# Adjusting the pressure to reach a set band gap in H4C5 (P2_1/c)

At which pressure does the band gap of H4C5 (P2_1/c) come to 3.91 eV, within 0.01 eV? This was determined from HSE06+D3 calculations performed in VASP. Runs are available at 0, 0.5, 1 and 1.5 GPa and at no other settings.

The search started at 0 GPa, where the value obtained was 4.00 eV. An extreme setting was used for the first run, and its value exceeded the target. The remaining candidates therefore all lay to one side of it. Moving to 1 GPa gave 3.88 eV.

As the target lies between the values at 0 GPa and 1 GPa, a calculation at 0.5 GPa followed. This gave 3.93 eV. No setting met the tolerance. The target of 3.91 eV lies between the results for 0.5 GPa and 1 GPa, which are neighbouring settings, but neither result is close enough. The nearer of the two is 0.5 GPa, with 3.93 eV, and linear interpolation between them places the target at about 0.70 GPa.